## Worked example: tuning the lattice parameter c of Al3SbAsP (P3m1) through the pressure

The task in this exercise is to find the pressure that brings the lattice parameter c of Al3SbAsP (P3m1) to 9.9810 Å, to within 0.0200 Å, using PET-MAD-S 1.6 as implemented in UPET. Calculations are available only at the following settings: 0, 2, 4, 6 and 8 GPa.

A first calculation at 0 GPa returns 10.0823 Å.

The value so far is too high. Because pressure usually shortens the lattice parameters, the next setting should lie on the side this indicates, so we try 4 GPa. It gives 9.9152 Å.

A straight line through the last two runs reaches the target at about 2.4 GPa. The nearest available setting is 2 GPa, which gives 9.9939 Å.

Since this result is within the tolerance of the target, no further run is needed.

Gathered in one place, the runs of this exercise are listed below in the sequence in which they were made.

| pressure (GPa) | c (Å) |
|---|---|
| 0 | 10.0823 |
| 4 | 9.9152 |
| 2 | 9.9939 |